**A target mean nearest-neighbour distance among crystals that contain arsenic**

This search runs through 8 crystals that contain arsenic, one calculation at a time, until one has a mean nearest-neighbour distance of 1.990 Å, within 0.030 Å. All calculations use PET-MAD-S 1.6 in UPET 0.3.1. The following table shows the mean atomic mass of each candidate, a property available before the search begins.

```
candidate       structure  mean atomic mass (u)
SrPd2BiAs            I4mm                 116.9
Cd2As2O7             C2/m                  44.2
Al2GaIn5Sb2As6         Pm                  86.9
AlB4As5               R3m                  44.5
Ga7Sb6As              R3m                  92.4
In3SbAsP             P3m1                  95.4
In4SbAsP2           P-42m                  89.7
GaIn2As3               Cc                  87.4
```

Previous results for crystals that contain arsenic point to a pattern. Those with a higher mean atomic mass tend to have a larger mean nearest-neighbour distance, and this pattern steers the search.

We start with SrPd2BiAs. Its mean nearest-neighbour distance is 2.738 Å. Too high, so we move to a lower mean atomic mass. The choice is AlB4As5, whose mean atomic mass is 44.5 u, and its result is 2.102 Å. The last result lies above the target, which calls for a lower mean atomic mass. The candidate Cd2As2O7, at 44.2 u, yields 1.782 Å. So the search ends without finding the crystal it was looking for. Taken together, the earlier results and the search rule narrow the mean atomic mass down to between 44.2 u and 44.5 u, a window that none of the remaining candidates enters. The nearest approach to the target of 1.990 Å was made by AlB4As5, with 2.102 Å.